# Matching a given change in volume per atom among yttrium-doped crystals that contain oxygen

Among 10 yttrium-doped crystals that contain oxygen, the one with a change in volume per atom of 2.5 %, within 0.2 %, is sought. Candidates are calculated one after another with PET-OMAD-S, using UPET 0.3.1.

Earlier calculations give the following values of distance to the site's neighbours for the candidates.

<table>
<tr><th>candidate</th><th>crystal structure</th><th>defect</th><th>mean distance to neighbours (Å)</th></tr>
<tr><td>Sc2O3</td><td>R-3c</td><td>Y-doped, cell of 40 atoms</td><td>2.238</td></tr>
<tr><td>Mg3Zn5O8</td><td>P3m1</td><td>Y-doped, cell of 48 atoms</td><td>2.150</td></tr>
<tr><td>ZrO2</td><td>rutile</td><td>Y-doped, cell of 24 atoms</td><td>2.222</td></tr>
<tr><td>BaTi2As2O</td><td>P4/mmm</td><td>Y-doped, cell of 24 atoms</td><td>3.720</td></tr>
<tr><td>Ba2CuHgO4</td><td>P4/mmm</td><td>Y-doped, cell of 32 atoms</td><td>2.437</td></tr>
<tr><td>SrCu2O3</td><td>Pmmn</td><td>Y-doped, cell of 48 atoms</td><td>2.423</td></tr>
<tr><td>SrNb3O6</td><td>R3m</td><td>Y-doped, cell of 70 atoms</td><td>2.607</td></tr>
<tr><td>Mg2Zn5O7</td><td>R3m</td><td>Y-doped, cell of 42 atoms</td><td>2.127</td></tr>
<tr><td>Ga2O3</td><td>R-3c</td><td>Y-doped, cell of 40 atoms</td><td>2.208</td></tr>
<tr><td>CaHgSO</td><td>P6_3mc</td><td>Y-doped, +1.6% biaxial strain in the (0001) plane, cell of 32 atoms</td><td>2.204</td></tr>
</table>

Previous results for yttrium-doped crystals that contain oxygen show distance to the site's neighbours and change in volume per atom varying in opposite directions in most cases, those with a larger distance to the site's neighbours having a smaller change in volume per atom. This was used to direct the search.

Starting with Y-doped Ga2O3, the calculated value is 2.8 %.

The value exceeds the target. The next candidate therefore has a larger distance to the site's neighbours: Y-doped Sc2O3, at 2.238 Å, which gives 1.4 %.

This result is too low, so a crystal with a smaller distance to the site's neighbours is taken next: Y-doped ZrO2, with 2.222 Å. It gives 2.4 %.

As the result lies within the tolerance, the search ended with this crystal.